### The biaxial strain in the (001) plane at which ZrPtGe (half-Heusler) attains a specified density

At which biaxial strain in the (001) plane does the density of ZrPtGe (half-Heusler) reach 10.310 g/cm³, within 0.020 g/cm³? This is determined here through r2SCAN-L calculations in VASP. The admissible settings are limited to -4.5, -3, -1.5 and 0 %.

The run at −1.5 % returns 10.150 g/cm³.

At this stage the result is too low. It is known that stretching a crystal usually lowers its density. The search therefore moves to −3 %, where the value is 10.265 g/cm³.

The last step went in the right direction but not far enough, so −4.5 % is tried next. It gives 10.380 g/cm³.

Although the target of 10.310 g/cm³ lies between the results for the neighbouring settings −4.5 % and −3 %, neither is within the tolerance. The closest result belongs to −3 %, namely 10.265 g/cm³. By linear interpolation, the target would be reached at approximately −3.6 %.